The task is to find which of 9 crystals of four elements has a minimum direct gap of 2.00 eV, within 0.10 eV. The minimum direct gap is calculated one candidate at a time with PBE0@PBE in GPAW. For the crystal structures, a relaxation with another method, PBEsol, was done first.

The table below gives the mean atomic mass of each candidate, which was known in advance.

```
candidate          mean atomic mass (u)
Ca2ZrSnO6 (Fm-3m)                 38.61
GaInHgS4 (Aem2)                   73.34
Hf2SiSnO8 (Immm)                  52.65
SrHf2PbO6 (Fm-3m)                 74.78
In2BAsP2 (Imm2)                   62.89
Al2GaInS6 (R3)                    43.09
MgPb2Se2S (Immm)                 104.78
Mg2ZnCdSe4 (P3m1)                 67.79
Bi2SeCl2O (P-4m2)                 97.31
```

Earlier results for crystals of four elements show that those with a higher mean atomic mass mostly have a smaller minimum direct gap. That gives a sensible way to choose which candidate to try. Starting with Bi2SeCl2O, the calculated minimum direct gap is 2.86 eV. This is more than the target, which points toward a higher mean atomic mass. MgPb2Se2S, with 104.78 u, gives 2.10 eV. That is close enough to 2.00 eV, so the search stops with this crystal.